SrTi2SnSe6 (P4/mmm), mean nearest-neighbour distance. Want 2.6635 Å, within 0.0030 Å. Will scan pressure. PET-OMAD-S calculations in UPET. The available settings are 0, 1.5, 3, 4.5 and 6 GPa. Nothing in between can be run.

At 1.5 GPa the value is 2.6439 Å. Value too low at this point. Pressure usually brings the atoms closer together, so we try 0 GPa next. The run gives 2.6629 Å. That is within the tolerance. We stop here.